This problem asks for the biaxial strain in the (001) plane that brings the minimum direct gap of YInSiGeO7 (P1) to 4.89 eV, within 0.01 eV. Each run is an HSE06@PBE calculation in GPAW. Prior to the calculations, each crystal structure had been relaxed with PBE. The settings for which runs can be made are limited to -1, 0, +1 and +2 %. Values between or beyond these cannot be calculated.

The search begins at 0 %, where the result is 4.83 eV.

The result lies below the target, and one run alone does not indicate the direction of change. A second run at -1 % gives 4.89 eV.

This is within the tolerance, and the search ends here.